The task is to find which of 10 crystals that contain germanium has a band gap of 1.41 eV, within 0.06 eV. Single-candidate runs with PBE in FLEUR MaX-R8.1 are used. Lattice parameters and atomic positions come from an earlier relaxation with PBEsol. The mean atomic mass of each candidate is already known:

```
candidate                  mean atomic mass (u)
LiPd2Ge (Heusler)                         73.10
Mn3GaCo3Ge (P4mm)                         60.50
ZrGeO3 (cubic perovskite)                 42.37
Ge3SnO8 (P2)                              38.72
Fe2Ge (P6_3/mmc)                          61.44
CaGeS2 (R-3m)                             44.21
CsRbGe2Cl6 (P4/mmm)                       57.63
Co2Ni2SiGe (P-6m2)                        55.99
CoPtSiGe (Pmn2_1)                         88.68
Sr2GeTe3 (P-3m1)                         105.11
```

For crystals that contain germanium, earlier results indicate that the band gap is mostly smaller when the mean atomic mass is higher. This is used to select candidates.

Sr2GeTe3 is taken first. Result: 0.96 eV. The value is below the target. The next candidate, CoPtSiGe, has a lower mean atomic mass (88.68 u) and gives 0.00 eV. With CoPtSiGe, the result moved away from the target instead of toward it. The mean atomic mass alone does not decide, and the search is continued. Since the result falls short of the target, the search turns to ZrGeO3, whose mean atomic mass is lower, at 42.37 u. Its result is 1.44 eV. With a deviation from 1.41 eV inside the tolerance, this crystal is the one sought.